Calculations with PBEsol in ABINIT 10.8.3 are used to find the strain along [100] under uniaxial stress for which YbH2 (Pnma) attains a density of 9.009 g/cm³, to within 0.010 g/cm³. The settings considered here are restricted to -2, -1, 0, +1 and +2 %.

The first run, at 0 %, yields 9.059 g/cm³. It is known that stretching a crystal usually lowers its density. With the current value too high, the calculation was therefore repeated at +2 %, which yielded 8.960 g/cm³. A linear estimate from the last two runs places the target near +1.0 %. The closest setting available is +1 %, and it yields 9.012 g/cm³. The target is thus reached within the tolerance, and the search was completed after three runs.

A complete list of the runs, arranged chronologically, is given in the following table.

\begin{tabular}{lr}
\hline
strain (\%) & density (g/cm³) \\
\hline
0 & 9.059 \\
2 & 8.960 \\
1 & 9.012 \\
\hline
\end{tabular}